What share of Mg replaced by Ca gives MgC2 (P4_2/mnm) the volume per atom we are after

We set out to find which share of Mg replaced by Ca gives MgC2 (P4_2/mnm) a volume per atom of 12.7 Å³, within 0.2 Å³, by calculating with PBEsol in VASP. Only certain settings are open to the calculations here, namely 0, 37.5, 62.5, 87.5 and 100 %.

Starting at 87.5 %, we obtain 16.3 Å³. Too high, then. Since one result says nothing about the direction of change, a further run follows at 100 %, producing 16.8 Å³. The last change made matters worse, so we switch to the other side and run at 37.5 %. The result is 14.3 Å³. The direction was right but the step too short, so the next run goes further, to 0 %, and yields 12.6 Å³. That lies within the tolerance, and no further runs are needed.